Which of 13 crystals that contain selenium has a minimum direct gap of 2.590 eV, within 0.080 eV? We calculate the minimum direct gap for one candidate at a time, with PBE in Elk 10.4.9. The geometries are those relaxed with PBEsol, not with the method used for the values.

Each candidate comes with a known mean atomic mass, listed below.

```
candidate	structure	mean atomic mass (u)
Cd5TeSe2S2	I-4m2	91.17
Rb2Se	antifluorite	83.30
Ba3SeO2	I4/mmm	87.16
BaLi2Se2	I4/mmm	61.83
Mg2SeS	R3m	39.91
FeTeSe	Pmn2_1	87.47
MgZnSe2	R-3m	61.91
MgCdSe2	P3m1	73.66
MgSe	rock salt	51.64
MgSc2Se4	spinel	61.44
Cd2TeSe	Pmc2_1	107.85
Pb2SeS	R-3m	131.36
Zn2TeSe	P3m1	84.33
```

We draw on earlier results for crystals that contain selenium. In these, a higher mean atomic mass mostly means a smaller minimum direct gap. That steers the choice. First we calculate Zn2TeSe. We get 0.550 eV. Too low. Mg2SeS has a lower mean atomic mass, 39.91 u. Its result is 2.746 eV. A straight line through the two latest results points to a mean atomic mass near 43.07 u. The remaining candidate closest to this is MgSe (51.64 u). The calculation yields 2.618 eV. This crystal fits the target of 2.590 eV. We end the search here.